Picking one crystal from crystals that contain titanium by its degree of spin polarisation near the Fermi level

Goal: find which of 9 crystals that contain titanium has a degree of spin polarisation near the Fermi level of 103 %, within 4 %. The degree of spin polarisation near the Fermi level is calculated for one candidate at a time with PBEsol in SIESTA. Known mean atomic mass of each candidate:

| candidate | structure | mean atomic mass (u) |
|---|---|---|
| Ti3MnS6 | R-3 | 39.1 |
| TiFeO3 | R3c | 30.3 |
| ScTiAl2O6 | R3 | 24.3 |
| LaTiPt2 | Heusler | 144.2 |
| ZrTiN2 | P-6m2 | 41.8 |
| TiMnGa2 | Cmmm | 60.6 |
| TiClF | P6_3/mmc | 34.1 |
| Ti2CoMo | P4/mmm | 62.7 |
| TiRuBi2O6 | P4/mmm | 66.3 |

Earlier results for crystals that contain titanium show that those with a higher mean atomic mass mostly have a lower degree of spin polarisation near the Fermi level. This guides the choice.

A first calculation for ZrTiN2 gives 17 %. Since the value is too low, ScTiAl2O6 is tried next for its lower mean atomic mass of 24.3 u. It gives 100 %. That meets the target of 103 %: ScTiAl2O6 gives 100 %.